# Search for a target bulk modulus among crystals that contain nitrogen

The aim is to find which of 15 crystals that contain nitrogen has a bulk modulus of 80.2 GPa, within 10.0 GPa. The bulk modulus is calculated for one candidate at a time with PBEsol in Quantum ESPRESSO.

The following table gives the volume per atom of every candidate. These values come from earlier calculations.

\begin{tabular}{lr}
\hline
candidate & volume per atom (Å³) \\
\hline
ScInN2 (Pmma) & 13.848 \\
B2PN (Pmc2\_1) & 8.576 \\
AlIn2N3 (P3m1) & 13.719 \\
B4As3N (P-43m) & 11.437 \\
Ca2MgSbN (P4/mmm) & 20.201 \\
Al3As2N (Cmc2\_1) & 17.594 \\
Al4As3N (P-43m) & 18.874 \\
Mg3GaN (Pm-3m) & 15.444 \\
Be2CdN2 (P-3m1) & 8.856 \\
TlNO3 (R3m) & 16.925 \\
ScAlN2 (R-3m) & 9.739 \\
TaN (WC type) & 10.625 \\
Cr3AlN (Pm-3m) & 10.819 \\
TaV2N3 (R32) & 9.186 \\
TaW2N3 (R32) & 10.246 \\
\hline
\end{tabular}

Among crystals that contain nitrogen, a larger volume per atom has mostly gone together with a lower bulk modulus in earlier results, and the choice was made accordingly. For the first candidate, B4As3N, the result is 169.4 GPa. Too high a value calls for a larger volume per atom. The next candidate, AlIn2N3 with 13.719 Å³, gives 152.3 GPa. Because the result is too high, Mg3GaN is calculated next, as its volume per atom of 15.444 Å³ is larger. It gives 77.6 GPa. This crystal is therefore the one that was looked for.